A chosen elastic constant C44 sought among crystals of space group Fd-3m

It was to be found which of 13 crystals of space group Fd-3m reaches an elastic constant C44 of 83 GPa, within 4 GPa. For this, the candidates were calculated one at a time with MACE-MPA-0, using MACE 0.3.16. The mean nearest-neighbour distance of each candidate is known from earlier calculations and is listed below.

```
candidate  mean nearest-neighbour distance (Å)
RbOs2Se6                                  2.61
Zr3N4                                     2.14
Lu2Zr2O7                                  2.14
Nb2Cd2O7                                  2.08
Hg2Ir2O7                                  2.05
CsAlSe2                                   2.88
NaTa2O6                                   2.14
RbOs2S6                                   2.45
Lu2Ge2O7                                  1.98
Sn2Sb2O7                                  2.14
KRu2S6                                    2.44
Sn3N4                                     2.13
CsAlS2                                    2.73
```

For crystals of space group Fd-3m, a larger mean nearest-neighbour distance has been found in earlier results to go mostly with a lower elastic constant C44. The choice was guided by this.

A value of 74 GPa was obtained for Lu2Zr2O7, the first candidate. Too low a result was obtained, and the next candidate, Nb2Cd2O7, was picked for its smaller mean nearest-neighbour distance of 2.08 Å. Its result is 75 GPa. To bring the result up, Lu2Ge2O7 was taken next, as its mean nearest-neighbour distance of 1.98 Å is smaller. It gave 104 GPa. The last two results, joined by a straight line, reach the target at a mean nearest-neighbour distance of about 2.05 Å. The candidate nearest to this, Hg2Ir2O7 (2.05 Å), gave 81 GPa. The tolerance is met, so this is the crystal that was being looked for.